# Search among crystals that contain lithium for a wanted band gap

The search covers 12 crystals that contain lithium. Sought: a band gap of 3.6 eV within 0.1 eV, calculated with PBE in CP2K 2026.2, one candidate per run. Earlier calculations give the following formation energy for the candidates.

| candidate | formation energy (eV/atom) |
|---|---|
| Li3NbS4 (P-43m) | -1.15 |
| Na3LiTa2Nb2O12 (Cm) | -2.49 |
| LiTaS3 (R3c) | -0.99 |
| Li2YB2C (I4/mmm) | -0.21 |
| LiAuSe (P4/mmm) | -0.38 |
| Li2CdSi2Sn (R3m) | -0.05 |
| Li18Si3Sn5 (P3m1) | -0.30 |
| Li2SnPb (Heusler) | -0.28 |
| Li2In2SiGe3O12 (P1) | -1.83 |
| Li3VTe4O12 (P1) | -1.37 |
| NaLiNb2O6 (R32) | -2.48 |
| Na2Li2TeO (R-3m) | -0.88 |

Guide for the search: in crystals that contain lithium, earlier results pair a higher formation energy mostly with a smaller band gap. Run 1: Li2CdSi2Sn. Result 0.0 eV. Since the value is below the target, NaLiNb2O6 follows, with its lower formation energy of -2.48 eV/atom. It gives 2.2 eV. Being below the target, this result points to a crystal with a lower formation energy. Na3LiTa2Nb2O12, whose formation energy is -2.49 eV/atom, gives 3.7 eV. This crystal meets the target within tolerance, found after three runs. End of search.